# Worked problem: a target bulk modulus among crystals that contain cerium

Using PET-OMat-S in UPET, candidates among 14 crystals that contain cerium are calculated one by one until one has a bulk modulus within 7.0 GPa of 198.9 GPa.

From earlier calculations, the candidates have the mean nearest-neighbour distances shown in the table.

```
candidate             mean nearest-neighbour distance (Å)
CeS (rock salt)                                    2.8472
Ba2CeWS6 (P4/mmm)                                  2.6786
CeY (R-3m)                                         3.5117
CeFeIrP2 (I-4m2)                                   2.4734
CeO2 (I4_1/amd)                                    2.2400
Ce2Br3Cl3 (Pm)                                     2.9757
CeCo2GeSn (I4mm)                                   2.5288
CeFeRuP2 (I-4m2)                                   2.4578
LaCeCu4 (F-43m)                                    2.8175
CeCrRu (Imma)                                      2.6037
CeAl3NiPd (P6_3/mmc)                               2.6730
CeFeRu (Imma)                                      2.6582
LaCeH6 (R-3m)                                      2.3590
LaCeB8C4 (I4/mmm)                                  1.7677
```

Earlier results for crystals that contain cerium show that those with a larger mean nearest-neighbour distance mostly have a lower bulk modulus. This guides the choice of the next candidate.

Candidate one, CeFeIrP2, has a bulk modulus of 98.6 GPa. Too low. Next is LaCeB8C4, chosen for its smaller mean nearest-neighbour distance of 1.7677 Å, and it gives 219.7 GPa. The result lies above the target, so CeO2, whose mean nearest-neighbour distance is larger at 2.2400 Å, is tried. It gives 118.6 GPa. Answer: none of the remaining candidates. To reach the target of 198.9 GPa, the wanted crystal would need a mean nearest-neighbour distance from 1.7677 Å to 2.2400 Å, judging by the results so far and the rule used in the search. No untried candidate lies in that range. The nearest result came from LaCeB8C4, at 219.7 GPa.